Strain along [010] under uniaxial stress as a control on the uniaxial stress of Au2P3 (C2/m)

We sought the strain along [010] under uniaxial stress at which the uniaxial stress of Au2P3 (C2/m) reached 1.838 GPa to within 0.200 GPa, using PBEsol calculations in GPAW 26.7.0. Only the settings -1.6, -0.8, +0.8 and +1.6 % were accessible to the calculations.

Starting at +0.8 %, we obtained 0.857 GPa. So far the value had been too low. As more stretching needs more tensile stress, the search continued at +1.6 %, where the result was 1.722 GPa. It was within the tolerance, so the search stopped there.